The net spin moment per atom of NiCu (R-3m) as a function of thickness of a film with (11-20) faces

We searched for the thickness of a film with (11-20) faces that brought the net spin moment per atom of NiCu (R-3m) to 0.188 μB, to within 0.005 μB, using PBEsol calculations in SIESTA 5.4.2. Only a fixed set of settings was available for the simulations: 3.8, 5, 6.3 and 7.5 Å.

At 5 Å, the starting point, the result was 0.217 μB. The value was above the target, but one run gave no direction, so the next was made at 7.5 Å, giving 0.186 μB. The value was within the tolerance of the target, which ended the search after two runs.